The strain along [010] under uniaxial stress is sought at which the density of TaNb2N3 (Cm) comes to 10.30 g/cm³, within 0.01 g/cm³. The density is calculated with PET-MAD-S 1.6 in UPET. Given: calculations can be carried out at -0.75, 0, +0.75 and +1.5 % and at no intermediate or further setting.

First result, at 0 %, is 10.41 g/cm³. It is known that stretching a crystal usually lowers its density. With the value too high, the search moves to +0.75 %, which gives 10.36 g/cm³.

The linear estimate is about +1.65 %, and the nearest setting available is +1.5 %. It gives 10.31 g/cm³. This is close enough to the target, and the search ends here after three runs.